To find which of 17 films that contain ruthenium came to a maximum atomic spin moment of 1.68 μB, within 0.08 μB, candidates were calculated singly in the unnamed plane-wave code with PBEsol.

Below, each candidate is listed with its density of states near the Fermi level, taken from earlier calculations.

| candidate | crystal structure | film | DOS within 0.2 eV of the Fermi level (states/eV per atom) |
|---|---|---|---|
| CoRu3Mo3(11-20) | R3m | 4.0 Å | 1.2 |
| Ti2Ru2SeO7(010) | – | 13 Å, Se at the surface | 0.6 |
| Co3Ru3Si3Ge2Sn(100) | – | 14 Å, Sn at the surface | 0.6 |
| Fe2NiRu(110) | P4/mmm | 6.3 Å | 1.5 |
| FeRu4(10-10) | – | 12 Å, Fe at the surface | 1.1 |
| AlCo3Ru2(001) | – | 12 Å, Al at the surface | 1.3 |
| Co2RhRu2(11-20) | R3m | 6.5 Å | 1.4 |
| Al6Co4Ni5Ru5(110) | – | 10 Å, Co at the surface | 0.9 |
| Co4Ru(001) | C2/m | 5.3 Å | 1.6 |
| Co3Ni2Ru(11-20) | P3m1 | 7.6 Å | 1.4 |
| Al9Co8CuRu2(101) | – | 11 Å, Cu at the surface | 0.7 |
| Fe3Ni5Ru2(101) | – | 10 Å, Ru at the surface | 1.2 |
| Sr2HfRuO6(100) | I4/m | 8.4 Å | 0.2 |
| V3CoRu2(110) | – | 13 Å, Co at the surface | 1.4 |
| Al5CoRu4(110) | P4/mmm | 6.3 Å | 1.1 |
| CoRu2Sn(110) | Heusler | 4.3 Å | 1.6 |
| CoRuSi2(100) | P2_1 | 13.7 Å | 0.5 |

For films that contain ruthenium, earlier results indicated that the maximum atomic spin moment was mostly larger where the density of states near the Fermi level was higher. This rule guided the search. The search began with FeRu4(10-10), which gave 2.50 μB. Too high. The search moved to a lower density of states near the Fermi level and chose Ti2Ru2SeO7(010), at 0.6 states/eV per atom, which gave 0.38 μB. A linear estimate from the last two results placed the target near a density of states near the Fermi level of 0.9 states/eV per atom. The closest candidate left was Al6Co4Ni5Ru5(110), with 0.9 states/eV per atom, which gave 1.72 μB. As this crystal met the target of 1.68 μB, it was taken as the result of the search.